At what shear strain between [11-20] and [1-100] does the band gap of Al3SbAs2 (P3m1) come to 0.55 eV, within 0.03 eV? This is answered by calculations with r2SCAN, carried out in VASP. The settings covered by the runs are 0, +2.25, +4.5 and +6.75 %. No other settings can be checked with this data.

The search starts at +4.5 %, where the result is 0.73 eV. That is too high, but one result alone does not tell which way to move. So the next run is at 0 %, which gives 1.05 eV. Following a straight line through the two most recent runs, the target would be met at roughly +7.0 %. At +6.75 %, the nearest setting, the result is 0.54 eV. This is within the tolerance, and the search ends after three runs.